Take CaCd2P2 (P-3m1). We change its pressure until the band gap is 1.519 eV, within 0.010 eV. The calculations are G0W0@PBE, done in VASP 6.6.1. All structures had already been relaxed with PBEsol. The values here were calculated on those structures. There are runs at 0, 1.5, 3 and 6 GPa. Those are the only settings we can use.

Start with 0 GPa. The value comes out at 1.436 eV.

At the extreme setting used first, the computed value is too low. The remaining settings lie on a single side, and 3 GPa is taken next. It gives 1.592 eV.

From a straight line through the last two runs, the target sits at roughly 1.6 GPa. Running at 1.5 GPa, the closest option, gives 1.518 eV.

That is close enough to the target. The search took three runs.

Every run described above is in the next table. The rows follow the order of the runs.

| pressure (GPa) | band gap (eV) |
|---|---|
| 0 | 1.436 |
| 3 | 1.592 |
| 1.5 | 1.518 |